Looking for the share of Sc replaced by Al that gives ScN (rock salt) a transverse speed of sound of 6.8 km/s (within 0.1 km/s). Using PBEsol in Quantum ESPRESSO 7.5. The available settings are 0, 25, 50, 75 and 100 %. Nothing in between can be run.

Run 1, at 100 %, gives 7.4 km/s.

The value from the first run was too high. That run was already at an end of the available settings. So the search moves to the one side left. Next is 50 %, with 6.5 km/s.

From a straight line through the last two results: about 67 %. Nearest setting, 75 %, gives 6.9 km/s.

The result is within the tolerance. The search is finished after three runs.